Using WC in Quantum ESPRESSO, the mean nearest-neighbour distance of 15 crystals of three elements is calculated one at a time until one comes to 2.73 Å, within 0.03 Å. The table below gives the known mean atomic mass of each candidate.

```
candidate  structure  mean atomic mass (u)
NiCu2Ag        P-3m1                    73
LiSc2Pt      Heusler                    73
Ta3SiGe4       P-43m                   108
HfRh3B         Pm-3m                   100
ZrTiSe4        P-4m2                    76
NiPtRu2         P3m1                   114
Zn2TeSe         P3m1                    84
CoRuB2        P2_1/m                    45
In2AuPd2        P3m1                   128
AlCo2Ag        P-6m2                    63
Ga3SbP2        I-4m2                    65
Sr4Se3O        Pm-3m                    75
WMoO6           P4mm                    47
Pb3BiN         Pm-3m                   169
Mg3SeO2        P-3m1                    31
```

Earlier results for crystals of three elements show that those with a higher mean atomic mass mostly have a larger mean nearest-neighbour distance, so I used that to guide the choice. The first calculation, for ZrTiSe4, gave 2.62 Å. Since the result is below the target, I moved to a higher mean atomic mass and took HfRh3B (100 u), which gave 2.21 Å. The result for HfRh3B did not follow the rule of thumb and moved away from the target. The mean atomic mass is clearly not the only thing that matters, so I kept going. Since the result is below the target, I moved to a higher mean atomic mass and took In2AuPd2 (128 u), which gave 2.67 Å. The value is too low, so the next choice was Pb3BiN, whose mean atomic mass is higher at 169 u. It came out at 2.72 Å. That matches the target of 2.73 Å within the tolerance, so this is the crystal I was looking for. It took four runs to find it.